**Finding the share of Si replaced by Sn that gives SiGe (zinc blende) a chosen Young's modulus**

Target: a Young's modulus of 72.0 GPa for SiGe (zinc blende), within 2.0 GPa, reached by adjusting the share of Si replaced by Sn. Method: GFN1-xTB, in tblite 0.8.0. Calculations are available only at the following settings: 0, 25, 50 and 75 %.

Starting at 0 %, the result is 100.5 GPa.

The value obtained at the extreme setting used first is too high. This leaves only the settings on one side to be examined, beginning with 50 %, for which the calculation gives 72.7 GPa. The deviation from the target is now within the tolerance. The search therefore ends after two runs.